Searching crystals that contain germanium for a chosen minimum direct gap

In this example, the question is which of 14 crystals that contain germanium has a minimum direct gap of 2.5 eV, within 0.1 eV. We calculate the minimum direct gap for one candidate at a time, using HSEsol in VASP. Before these calculations, the crystal structures had been relaxed with PBE.

We already know the mean atomic mass of all candidates. It is listed below.

```
candidate   structure  mean atomic mass (u)
Ge2SnTeSe2       P3m1                    92
Si5Ge3             Pm                    45
Ge2N2O         Cmc2_1                    38
Ti2GeO6          C222                    29
SiGe3           P-4m2                    61
TiGe2SnO6        Pmm2                    41
ZrHfGe2O8        Pmmm                    45
HfGeO3           Amm2                    60
GeTe        rock salt                   100
SiGe9            Imm2                    68
Si5Ge6Sn        P-4m2                    58
ZrGeSn2O8        Pmm2                    44
GeC              R-3m                    42
Si5Ge            Pmma                    36
```

What do earlier results for crystals that contain germanium tell us? Mostly, a higher mean atomic mass goes together with a smaller minimum direct gap, and we will let this guide the choice. We begin with ZrGeSn2O8. Its calculated minimum direct gap is 2.0 eV. That falls short, so the next candidate is Ge2N2O, with a lower mean atomic mass of 38 u. Its result is 4.1 eV. Using a straight line through the two latest results, the estimate is a mean atomic mass of about 43 u. Of the candidates left, GeC (42 u) is closest, and its result is 2.4 eV. This crystal matches the target, which ends the search after three runs.